For Li2Te (antifluorite), which share of Li replaced by Na gives a density of 3.02 g/cm³? A result within 0.02 g/cm³ counts. We find out with PET-OMAD-S in UPET. Only a fixed set of settings can be run: 0, 25, 62.5, 75 and 100 %.

The first try is at 0 %, and it gives 3.51 g/cm³. Since the first setting was at the end of the list and gave a value that is too high, the remaining settings all lie on one side. We take 62.5 %. The result is 3.13 g/cm³. From the last two runs, a linear estimate puts the target at about 81 %. We take 75 %, the closest available. It gives 3.08 g/cm³. A straight line through the last two runs reaches the target at about 90 %. The nearest available setting is 100 %. It gives 3.02 g/cm³. Good, that is within the tolerance. No more runs are needed.